**Finding the biaxial strain in the (001) plane that gives InI3 (P2_1/c) a chosen in-plane stress**

Which biaxial strain in the (001) plane gives InI3 (P2_1/c) an in-plane stress of -0.320 GPa within 0.050 GPa? Runs with r2SCAN+D3(BJ) in VASP answer this. Runs are possible only at -3, -1.5, +1.5 and +3 %.

At +1.5 % the value is 0.154 GPa.

Current value: too high. Because more stretching needs more tensile stress, the search moves to -3 % and obtains -0.454 GPa.

A straight line through the last two runs reaches the target at about -2.0 %. The nearest available setting, -1.5 %, gives -0.202 GPa.

Neither -3 % nor -1.5 %, the two settings whose results enclose -0.320 GPa, is within tolerance. -1.5 % is closer, giving -0.202 GPa. A straight line between them places the target at approximately -2.2 %.